Among 12 crystals of space group I-42d, we seek one with a mean nearest-neighbour distance of 1.62 Å (within 0.04 Å). Candidates are calculated singly, with MACE-MPA-0 in MACE, until one meets this. The mean atomic mass of each candidate is known already. The values are these:

```
candidate	mean atomic mass (u)
ScCuS2	43.2
SiO2	20.0
AlCuSe2	62.1
CuBS2	34.6
Lu2SnTe	149.1
MgCdTe2	98.0
MgCdSe2	73.7
HfSe2	112.1
TlCuSe2	106.5
BePbN2	61.1
MgCdS2	50.2
LiGaSe2	58.7
```

Within crystals of space group I-42d, earlier calculations suggest that a higher mean atomic mass usually comes with a larger mean nearest-neighbour distance. That tendency guides which candidate is tried next.

Starting with Lu2SnTe, we obtain a mean nearest-neighbour distance of 2.96 Å. The result is above the target. We therefore move to a lower mean atomic mass and take SiO2 (20.0 u), which gives 1.63 Å. This crystal is therefore the one we were looking for, and no further candidates need checking.